## Search over strain along [0001] under uniaxial stress for a target minimum direct gap of MgZnO2 (R-3m)

At which strain along [0001] under uniaxial stress does MgZnO2 (R-3m) reach a minimum direct gap of 2.68 eV, within 0.02 eV? This is determined by calculations with optB88-vdW in SIESTA. Calculations are available only at 0, +1.5, +3 and +4.5 %.

The first run, at 0 %, gives 2.90 eV. +3 % is run second. The first run used an extreme setting and gave too high a value, which leaves only settings on one side. The value for +3 % is 2.67 eV. This is within the tolerance, and the search ends.